**Which of the crystals that contain zinc has the effective electron mass we need**

To find a crystal with an effective electron mass of 0.294 mₑ (within 0.008 mₑ) among 10 crystals that contain zinc, I ran PBEsol calculations in VASP 6.6.1, one candidate after another.

From earlier calculations, the band gap of each candidate is as follows:

```
candidate            band gap (eV)
MgZn2CdSe4 (Amm2)            1.191
MgZn2HgSe2S2 (Ima2)          0.944
NaLiZn3Te4 (P-43m)           1.264
ZnSiO3 (R32)                 3.178
MgZn7O8 (Amm2)               0.851
Cs6ZnSnS6 (Cm)               1.951
MgZnAsI (P3m1)               0.379
ZnCdSeS (Pmm2)               0.899
Zn6TeSeS4 (R3)               1.388
Mg4ZnCdO6 (P1)               1.943
```

Earlier results for crystals that contain zinc show that those with a larger band gap mostly have a larger effective electron mass, and I used that to guide the choice.

MgZnAsI was calculated first and gave an effective electron mass of 0.156 mₑ. Since the result is below the target, I picked Zn6TeSeS4, whose band gap is larger, at 1.388 eV. It came out at 0.150 mₑ. The result for Zn6TeSeS4 moved away from the target, against the rule of thumb, so the band gap is clearly not all that counts. With the result too low, I turned to Cs6ZnSnS6, which has a larger band gap (1.951 eV), and obtained 0.415 mₑ. A linear estimate based on the last two runs points to a band gap of about 1.694 eV, so I took Mg4ZnCdO6, whose band gap of 1.943 eV is the nearest remaining. It gave 0.288 mₑ. This crystal fits the target, so no further candidates needed checking.